For Pt (fcc), the strain along [110] under uniaxial stress is varied until the density reaches 20.77 g/cm³ within 0.01 g/cm³, with each run calculated by PW91 in GPAW 26.7.0. At settings other than -2.4, -1.6, -0.8 and 0 %, no runs could be done.

At 0 %, the first calculation gives 20.64 g/cm³. Up to this point the value was too low. It is known that stretching a crystal usually lowers its density, so the search moved to −0.8 % and obtained 20.68 g/cm³. The last two runs give a linear estimate of about −2.60 %. The nearest setting to this is −2.4 %, where the result is 20.77 g/cm³. This is within the tolerance, so the search ended after three runs.